Among 10 crystals that contain arsenic, you look for a mean nearest-neighbour distance of 1.7069 Å, with a tolerance of 0.0200 Å. The calculations run one by one in GPAW with r2SCAN+D3(BJ). Here is the known mean atomic mass of each candidate.

```
candidate	structure	mean atomic mass (u)
Bi5AsTe5Se4	P3m1	138
AlInSbAs	Pmm2	85
TiAs2O6F2	P-3m1	30
CaMg2As2	P-3m1	48
NbAlAs2I2	P2/m	87
Sr2AuAs	Heusler	112
SbAsS2I2	P2_1/m	86
AsS	zinc blende	53
SiPbAs2	R3m	96
LiBeAs	P4/nmm	30
```

Earlier results for crystals that contain arsenic show that a higher mean atomic mass mostly goes with a larger mean nearest-neighbour distance. We use this to choose the next candidate.

First you compute AlInSbAs and get 2.5741 Å. Too high, so you choose TiAs2O6F2, whose mean atomic mass is lower at 30 u. The calculation gives 1.6966 Å. That matches the target of 1.7069 Å, and the search ends after two runs.